This section searches 14 crystals that contain scandium for a band gap of 3.6 eV, with a tolerance of 0.2 eV. The band gap of each candidate is computed in turn with VASP at the optB88-vdW level. The crystal structures had been relaxed with PBE before these calculations. For all candidates the mean atomic mass is known in advance. The values are:

| candidate | structure | mean atomic mass (u) |
|---|---|---|
| Y2Sc3In3N8 | Cmm2 | 48.1 |
| Sc4Ti3O12 | R-3 | 27.1 |
| ScCuTe2 | R-3m | 90.9 |
| KScCd2F8 | Cm | 38.4 |
| Sc6In2CN | Fm-3m | 52.5 |
| Sc4Zr3O12 | R-3 | 34.0 |
| Sc2AsPO8 | I-4m2 | 27.0 |
| KMg2ScF8 | Cm | 23.7 |
| KScHg2F8 | Cm | 53.1 |
| Mg3ScAg4 | Im-3m | 68.7 |
| KScTi2O6 | P4/mmm | 27.6 |
| KScZn2F8 | Cm | 30.6 |
| Sc5Ru3 | P6_3/mcm | 66.0 |
| LiMg2Sc3In2 | P-4m2 | 52.5 |

The choice was guided by earlier results for crystals that contain scandium, in which a higher mean atomic mass mostly comes with a smaller band gap.

For the first candidate, KScHg2F8, the result is 1.9 eV. Since the value is too low, the next candidate should have a lower mean atomic mass. Sc4Zr3O12 (34.0 u) is chosen and gives 3.9 eV. A straight line through the last two results puts the target at a mean atomic mass of about 36.9 u. Of the candidates left, KScCd2F8 comes nearest, with 38.4 u, and it gives 3.6 eV. KScCd2F8 gives 3.6 eV and meets the target after three runs.